The aim was to find the strain along [100] under uniaxial stress that brings the density of In2Si2O7 (C2/m) to 4.864 g/cm³, within 0.004 g/cm³. The calculations used PET-OMat-S in UPET. The accessible settings are restricted to -2.4, -1.2, 0, +1.2 and +2.4 %.

We started at 0 % and obtained 4.835 g/cm³. So far the result is too low. It is known that stretching a crystal usually lowers its density. The search therefore moves to -2.4 %. There the value is 4.875 g/cm³. The last two runs define a straight line that meets the target at roughly -1.7 %. The nearest setting we could use was -1.2 %, and it gave 4.856 g/cm³. The search ends without a suitable setting. The neighbouring settings -2.4 % and -1.2 % bracket the target of 4.864 g/cm³. Both results lie outside the tolerance. The nearer result is 4.856 g/cm³, obtained at -1.2 %. Linear interpolation places the target at about -1.7 %.